We look for an electron affinity of 2.2 eV, within 0.1 eV, among 10 films with (010) faces. One crystal is calculated at a time. The method is RPBE, and the program is GPAW 26.7.0. The structures used here come from an earlier relaxation with PBE. Each candidate has a known band gap from previous calculations. The table shows these values.

```
candidate         crystal structure    film  band gap (eV)
SnSiO4(010)                    Cmmm  13.0 Å            1.5
Ga3AsP2(010)                   Imm2   5.9 Å            0.4
Al2Ga2AsP3(010)                  Cm   5.9 Å            1.2
HfO2(010)                    P2_1/c  10.4 Å            1.7
SiO2(010)                        Cc  13.2 Å            1.7
ZrHfO4(010)                    Pmmn   5.4 Å            2.6
Ge3TeSeS(010)                    Cm   4.0 Å            1.1
Ge2Sn2Te3Se(010)                 Cm   6.5 Å            0.8
Al5GaAs4P2(010)                  Cm   6.0 Å            0.4
ZnSiN2(010)                  Pna2_1   9.5 Å            2.5
```

Candidates are chosen with one trend in mind. In earlier results for films with (010) faces, those with a larger band gap mostly show a smaller electron affinity.

The first candidate is Al5GaAs4P2(010). Its electron affinity comes out as 4.8 eV. The value exceeds the target. The search moves to a larger band gap. SiO2(010) has 1.7 eV and gives 4.3 eV. This lies above the target. Next is ZrHfO4(010), whose band gap is larger, at 2.6 eV. Its result is 2.1 eV. This crystal is the one that was searched for.